Screening crystals of space group I-4 that contain oxygen for a given formation energy

Among 14 crystals of space group I-4 that contain oxygen, which one has a formation energy of -1.26 eV/atom, within 0.07 eV/atom? SevenNet-l3i5 calculations in SevenNet are run for one candidate at a time.

Mean nearest-neighbour distance for each candidate, from earlier calculations:

```json
[
  {"candidate": "TaNbAl2O8", "mean nearest-neighbour distance (Å)": 1.835},
  {"candidate": "HfGe2SnO8", "mean nearest-neighbour distance (Å)": 1.851},
  {"candidate": "LaScAlInO6", "mean nearest-neighbour distance (Å)": 2.017},
  {"candidate": "YMg4NbO8", "mean nearest-neighbour distance (Å)": 1.926},
  {"candidate": "Mg4NbAlO8", "mean nearest-neighbour distance (Å)": 1.871},
  {"candidate": "BaSrHfSnO6", "mean nearest-neighbour distance (Å)": 2.218},
  {"candidate": "Zr2HfSnO8", "mean nearest-neighbour distance (Å)": 2.042},
  {"candidate": "YNbGe2O8", "mean nearest-neighbour distance (Å)": 1.857},
  {"candidate": "LaScNb2O8", "mean nearest-neighbour distance (Å)": 1.977},
  {"candidate": "BaSrHfTiO6", "mean nearest-neighbour distance (Å)": 2.167},
  {"candidate": "GeCO4", "mean nearest-neighbour distance (Å)": 1.466},
  {"candidate": "NaCuRe2O8", "mean nearest-neighbour distance (Å)": 1.826},
  {"candidate": "Hf2NbAlO8", "mean nearest-neighbour distance (Å)": 1.909},
  {"candidate": "SnSiO4", "mean nearest-neighbour distance (Å)": 1.692}
]
```

For crystals of space group I-4 that contain oxygen, earlier results indicate that the formation energy is mostly lower where the mean nearest-neighbour distance is larger. The search uses this to decide which candidate to try.

Starting with BaSrHfTiO6 gives a formation energy of -3.23 eV/atom. Too low, so the search moves to a smaller mean nearest-neighbour distance. GeCO4 has 1.466 Å and gives -1.28 eV/atom. GeCO4 meets the target with -1.28 eV/atom. The search took two runs.